### Finding the biaxial strain in the (001) plane that gives TiSnS4 (Pc) the density I want

The question is at which biaxial strain in the (001) plane the density of TiSnS4 (Pc) reaches 4.225 g/cm³, within 0.010 g/cm³, and PBEsol calculations in VASP 6.6.1 are used to find it. We can run the calculation at -1.2, 0, +1.2 and +2.4 % and at no other setting.

Starting at 0 %, the calculation yields 4.287 g/cm³.

At this point the result is too high. We know that stretching a crystal usually lowers its density, so the search moves to +1.2 %, and that run gives 4.223 g/cm³. The run at +1.2 % gives 4.223 g/cm³, which satisfies the target, and the search ends after two runs.